This section describes a search for the biaxial strain in the (11-20) plane that brings the mean nearest-neighbour distance of Zr3CN2 (P-3m1) to 2.306 Å, within 0.001 Å. All runs use PET-OMat-S in UPET. Runs can be carried out at -1.5, -0.75, 0, +0.75 and +1.5 % only.

The first run, at 0 %, gives 2.301 Å. With the value too low, the relation that stretching a crystal usually moves its atoms apart determines the side on which to continue. The run at +0.75 % returns 2.303 Å. The straight line through the two latest results crosses the target at about +1.88 %. Accordingly, the next run is made at +1.5 %, the closest available setting. It gives 2.306 Å. As this lies within the tolerance, the search terminates here.

For reference, all runs described above are summarised below in chronological order.

| strain (%) | mean nearest-neighbour distance (Å) |
|---|---|
| 0 | 2.301 |
| 0.75 | 2.303 |
| 1.5 | 2.306 |